Which biaxial strain in the (001) plane puts the density of Ba2NbFeO6 (P4/mmm) at 6.211 g/cm³, within 0.007 g/cm³? Calculations with MACE-MPA-0 in MACE 0.3.16 settle it. Runs are only available at -0.75, 0, +0.75 and +1.5 %.

First run at 0 %, result 6.169 g/cm³.

So far the result is too low. Because stretching a crystal usually lowers its density, the setting moves to −0.75 %, which gives 6.214 g/cm³. That is within the tolerance, so the search stops here.